Using PBEsol in SIESTA, we calculate the lattice parameter a of 12 crystals with the half-Heusler structure one at a time until one reaches 6.15 Å, within 0.04 Å.

What we know beforehand is the mean atomic mass of every candidate, listed here:

| candidate | mean atomic mass (u) |
|---|---|
| NiPdSi | 64.40 |
| LuPtSb | 163.94 |
| LiZnP | 34.43 |
| LiZnAs | 49.08 |
| TiNiSb | 76.11 |
| YPdSb | 105.70 |
| CaTlBi | 151.15 |
| InNiSn | 97.41 |
| LiZnN | 28.78 |
| LiAlSi | 20.67 |
| NaAgO | 48.95 |
| TiNiSn | 75.09 |

For crystals with the half-Heusler structure, earlier results indicate that the mean atomic mass and the lattice parameter a mostly rise together, with a higher mean atomic mass going with a larger lattice parameter a. We let this guide the search.

1. We start with CaTlBi and obtain a lattice parameter a of 7.42 Å.
2. The result is too high, so we pick NiPdSi, which has a lower mean atomic mass of 64.40 u. Its calculation gives 5.48 Å.
3. A linear estimate based on the last two results gives a mean atomic mass of about 94.36 u, and InNiSn, with 97.41 u, is closest among the remaining candidates. Its result is 6.16 Å.

The search is thus finished after three runs, since this crystal is the one we set out to find.